# Searching germanium-doped crystals that contain oxygen for a target maximum gap near the Fermi level

The question is which of 11 germanium-doped crystals that contain oxygen reaches a maximum gap near the Fermi level of 5.083 eV, within 0.100 eV. I compute the candidates one by one with PBE in VASP 6.6.1. The distance to the site's neighbours of each candidate is known from earlier calculations and is listed below.

| candidate | crystal structure | defect | mean distance to neighbours (Å) |
|---|---|---|---|
| ScAl2BiO6 | R3 | Ge-doped, cell of 40 atoms | 2.179 |
| SnSiO4 | C222_1 | Ge-doped, cell of 24 atoms | 1.758 |
| TaNO | P2_1/c | Ge-doped, cell of 24 atoms | 2.336 |
| AlGaO3 | R3c | Ge-doped, cell of 40 atoms | 2.083 |
| SiO2 | P3_221 | Ge-doped, cell of 27 atoms | 1.747 |
| BaLaGaO4 | P2_12_12_1 | Ge-doped, cell of 28 atoms | 1.917 |
| AlCuO2 | P6_3/mmc | Ge-doped, cell of 32 atoms | 1.979 |
| AlIn3O6 | R3 | Ge-doped, cell of 40 atoms | 1.988 |
| AlInCu2O4 | C2/m | Ge-doped, cell of 32 atoms | 2.001 |
| ScAlMgO4 | R3m | Ge-doped, +0.5% biaxial strain in the (0001) plane, cell of 28 atoms | 1.992 |
| AlGa3O6 | R3 | Ge-doped, cell of 40 atoms | 1.984 |

For germanium-doped crystals that contain oxygen, a larger distance to the site's neighbours has mostly gone with a smaller maximum gap near the Fermi level in earlier results, and this guided my choice.

1. Ge-doped ScAlMgO4 comes first, and its maximum gap near the Fermi level is 2.510 eV.
2. Since the value is below the target, I choose Ge-doped SiO2, whose distance to the site's neighbours is smaller at 1.747 Å. Its result is 5.098 eV.

It matches the target of 5.083 eV, so the search ends with this crystal.